Finding the biaxial strain in the (001) plane at which W2MoSi6 (C2/m) reaches a chosen volume per atom

The question here is at which biaxial strain in the (001) plane the volume per atom of W2MoSi6 (C2/m) reaches 13.1 Å³, within 0.1 Å³. Calculations with PET-OMAD-S in UPET answer it. One thing to be aware of is that the setting cannot be varied freely. Runs are possible at -4.5, -3, -1.5 and 0 % and at no other values.

The first run, at 0 %, gives 13.3 Å³.

The current result is too high, and stretching a crystal usually gives it more volume. Putting those two together, the next setting to try was -3 %. It gave 12.8 Å³.

A linear estimate from the last two runs suggests -1.2 %. I ran the nearest available setting, -1.5 %, and got 13.1 Å³.

This is close enough to the target of 13.1 Å³, and the search ends after three runs.